**On the shear strain between [001] and [010] required for a given minimum direct gap of Ga2In4As3P3 (Cm)**

The aim is to find the shear strain between [001] and [010] at which the minimum direct gap of Ga2In4As3P3 (Cm) equals 0.58 eV, within a tolerance of 0.01 eV. The calculations use r2SCAN+D3(BJ) in the unnamed code. Relaxation of the crystal structures was carried out in advance with r2SCAN. The set of settings at which calculations were possible is limited to 0, +1.8, +3.6 and +5.4 %.

The starting point is +1.8 %, for which the calculation returns 0.61 eV.

This value is too high. Since a single run does not indicate in which direction to proceed, a second calculation is made at +5.4 %, which yields 0.54 eV.

On a linear estimate from the last two points, the target should be reached at roughly +3.3 %. At +3.6 %, the nearest setting available, the calculation gives 0.58 eV.

This lies within the tolerance around the target of 0.58 eV, and the search ends after three runs.